For Ti2SnPbO6 (P4/mmm), find the pressure that gives a volume per atom of 12.36 Å³, within 0.02 Å³. Method MACE-MPA-0, program MACE. Settings other than 0, 1.5, 3 and 4.5 GPa cannot be run.

At 0 GPa the result is 12.42 Å³.

So far the value is too high. It is known that pressure lowers the volume per atom, so the next run uses 3 GPa and gives 12.23 Å³.

A straight line through the last two results points to about 0.9 GPa. 1.5 GPa is the nearest setting and gives 12.32 Å³.

No match. The target of 12.36 Å³ sits between the results for the adjacent settings 0 GPa and 1.5 GPa, both outside tolerance. 1.5 GPa is closest with 12.32 Å³. A straight line between the two results meets the target at roughly 0.9 GPa.

Each run made so far appears below, in the order it was made.

\begin{tabular}{lr}
\hline
pressure (GPa) & volume per atom (Å³) \\
\hline
0 & 12.42 \\
3 & 12.23 \\
1.5 & 12.32 \\
\hline
\end{tabular}